**Screening crystals that contain copper for a chosen minimum optical phonon frequency**

The task: find which of 13 crystals that contain copper reaches a minimum optical phonon frequency of 87.44 cm⁻¹, within 3.00 cm⁻¹, calculating one candidate at a time with PET-OMat-S in UPET. The table lists the bulk modulus of each candidate from earlier calculations.

```
candidate            bulk modulus (GPa)
CuPd2Sn (P3m1)                      104
NiCuRh (P3m1)                       182
CoCu6Pt (P-6m2)                     153
Al2Ni2Cu3 (R3m)                     134
NiCuIr (P3m1)                       212
CuPd3 (Pmmm)                        156
CoCu2Au3Sn6 (P-3m1)                  79
LiCu4S4 (P-3m1)                      52
Cu5Pt2 (R-3m)                       170
AlNiCu (I4mm)                       149
AlFeCu3Pd3 (P-4m2)                  149
Cu3Ag7Pd2Sn4 (Pm)                    85
Cu2AgPt (R-3m)                      149
```

Among crystals that contain copper, a higher bulk modulus mostly goes with a higher minimum optical phonon frequency, according to earlier results. The search uses this.

Calculated first, CoCu2Au3Sn6 gives 34.02 cm⁻¹.

That is too low, so a crystal with a higher bulk modulus comes next: Al2Ni2Cu3, with 134 GPa. It gives 58.93 cm⁻¹.

Too low. Moving to a higher bulk modulus, the next candidate is CuPd3 (156 GPa), which yields 86.92 cm⁻¹.

That meets the target of 87.44 cm⁻¹, and the search stops after three runs.